We look for the biaxial strain in the (0001) plane at which Li2HCl (R-3m) has a maximum zone-centre phonon frequency without LO shift of 781.93 cm⁻¹, within 2.00 cm⁻¹. The runs use PET-OMat-S in UPET. The set of settings for which results can be obtained is limited to 0, +1, +2 and +3 %.

At 0 %, the first run yields 742.54 cm⁻¹.

The first run, made at the end of the available range, gave too low a value. This leaves the settings on one side only. Of these, +1 % is next, and it yields 749.34 cm⁻¹.

The step was in the right direction but too small. At +2 %, further along, the value is 767.86 cm⁻¹.

A line through the last two points meets the target at about +2.8 %. The run at +3 %, the nearest setting, yields 781.95 cm⁻¹.

This meets the target 781.93 cm⁻¹ within the tolerance. The search ends, having taken four runs.